For C (diamond), the minimum direct gap depends on the biaxial strain in the (001) plane. This search finds the biaxial strain in the (001) plane that gives a minimum direct gap of 5.563 eV, within 0.006 eV. The calculations are done with PBE in the unnamed code. Runs are possible only at the following settings: -1.5, -1, -0.5 and 0 %.

The first run is at -1.5 %. It gives 5.485 eV. With -1 %, the second run gives 5.518 eV. It is chosen because the first run, made at the end of the range, gave a value that is too low. Only one side of the range was left to search. The linear estimate through the two latest points is -0.32 %. Rounded to an available setting, this is -0.5 %. The calculation there gives 5.551 eV. The change moved the value toward the target without reaching it. The next run continues in the same direction, at 0 %. It gives 5.582 eV. The search ends without a match. The settings -0.5 % and 0 % are adjacent, and their results bracket the target of 5.563 eV. Neither is close enough. The nearest result is 5.551 eV, from -0.5 %. Interpolating linearly between them gives about -0.31 %.